## Selecting a crystal by minimum direct gap from among crystals that contain antimony

Target: a minimum direct gap of 1.12 eV, within 0.04 eV, among 11 crystals that contain antimony. Candidates are calculated sequentially with PBE in VASP 6.6.1.

Values of mean nearest-neighbour distance from earlier calculations are available for all candidates:

| candidate | structure | mean nearest-neighbour distance (Å) |
|---|---|---|
| KSbN2O8 | R-3 | 1.56 |
| B4SbAs2P | P-42m | 2.06 |
| Na4VSbAs4 | I222 | 2.66 |
| TaFeSb | half-Heusler | 2.58 |
| Al5Sb2As3 | R3m | 2.53 |
| Al4Sb2AsP | P-42m | 2.51 |
| AlSbO3 | cubic perovskite | 2.03 |
| Na2LiSbI6 | P4/m | 3.09 |
| K2TaSbO6 | P4/mmm | 2.17 |
| Na3Sb | P6_3/mmc | 3.14 |
| Al3SbP2 | P3m1 | 2.43 |

In earlier results for crystals that contain antimony, crystals whose mean nearest-neighbour distance is larger mostly have a minimum direct gap that is smaller. This trend steers the search.

The calculation for K2TaSbO6, the first candidate, yields a minimum direct gap of 1.06 eV.

Since the value is too low, AlSbO3 is tried next because of its smaller mean nearest-neighbour distance of 2.03 Å. Its result is 1.15 eV.

As this falls within the tolerance, the search ends with this crystal after two runs.